Finding the pressure that gives Ba2ZrTiO6 (Pmm2) a chosen lattice parameter c

The question is: what pressure brings the lattice parameter c of Ba2ZrTiO6 (Pmm2) to 4.0914 Å, to within 0.0070 Å? The calculations use PBE in VASP. Runs can be done at 0, 3, 6, 9 and 12 GPa, and at no other setting.

Starting at 0 GPa, the calculation gives 4.2286 Å. At this point the result is too high. It is known that pressure usually shortens the lattice parameters. Applying this, the next setting is 6 GPa, and the run gives 4.1498 Å. That was a step in the right direction, though not far enough. At 9 GPa, further on, the result is 4.1181 Å. A linear estimate from the last two runs puts the target near 11.5 GPa. We use the closest available setting, 12 GPa. It gives 4.0899 Å. No further runs are needed, because this value is within the tolerance. In total, the search took four runs.